The mean nearest-neighbour distance of Al2AsP (P3m1) was to be brought to 2.4066 Å, within 0.0010 Å, by choosing the biaxial strain in the (0001) plane. Each run used GFN1-xTB in tblite 0.8.0. Runs were possible only at 0, +1.2, +2.4 and +3.6 %.

The search started at 0 %, which gave 2.3879 Å. The value so far was too low. Since stretching a crystal usually moves its atoms apart, the next run used +1.2 %, which gave 2.3981 Å. A straight line through the last two runs reached the target at about +2.2 %. The nearest available setting, +2.4 %, gave 2.4071 Å. The tolerance was met at this point, and the search for 2.4066 Å was complete.